Problem: find the pressure for which the band gap of InAgO2 (R-3m) equals 0.46 eV within a tolerance of 0.01 eV. Calculations use PBEsol in Quantum ESPRESSO. Consider only 0, 4, 8 and 16 GPa, since runs at any other setting are not possible here.

The run at 8 GPa returns 0.40 eV. This is too low. One run does not show which direction raises the value, so a second run is made at 16 GPa. It gives 0.46 eV. Since this agrees with the target 0.46 eV within the tolerance, the search stops here.